We want the thickness of a hydrogen-capped film with (11-20) faces at which SnC (wurtzite) has an electron affinity of 2.180 eV, give or take 0.030 eV, and find it with PBE in VASP 6.6.1. Before these calculations, all structures had been relaxed using PBEsol. We can run calculations at 5.3, 7.1, 8.9 and 10.7 Å and at no other settings.

Starting at 10.7 Å, the result is 2.608 eV. The first setting tried sits at the edge of the range, and the result was too high. Only settings on one side are left to try. 8.9 Å comes next and yields 2.450 eV. The last step went the right way but not far enough, so the next run is at 7.1 Å, further on. It gives 2.197 eV. That is close enough to the target of 2.180 eV, and the search stops after three runs.